Calculations in VASP with r2SCAN are used here. They should find the biaxial strain in the (0001) plane at which YOs2 (P6_3/mmc) reaches a density of 14.166 g/cm³, within 0.020 g/cm³. We may pick from 0, +1.2, +2.4 and +3.6 %. No other setting can be run.

At 0 %, the first run gives 14.527 g/cm³. We know that stretching a crystal usually lowers its density. The current value is too high. This points to +2.4 % as the next setting. The result is 14.329 g/cm³. By a straight line through the last two points, the target lies at about +4.4 %. The run at +3.6 %, the nearest setting, gives 14.174 g/cm³. The result matches 14.166 g/cm³ within the tolerance. We stop here.

Below, the same runs are shown as a table, from first to last.

| strain (%) | density (g/cm³) |
|---|---|
| 0 | 14.527 |
| 2.4 | 14.329 |
| 3.6 | 14.174 |